Calculations with MACE-MPA-0 in MACE 0.3.16 determine at which biaxial strain in the (100) plane the mean nearest-neighbour distance of TiCrCuS4 (Imma) reaches 2.329 Å, to within 0.001 Å. No setting other than -0.5, 0, +0.5 and +1 % can be run.

A first calculation at 0 % returns 2.317 Å. So far the result is too low. Because stretching a crystal usually moves its atoms apart, the search moves to +1 %. The result there is 2.329 Å. The value falls within the tolerance, and no further runs are needed.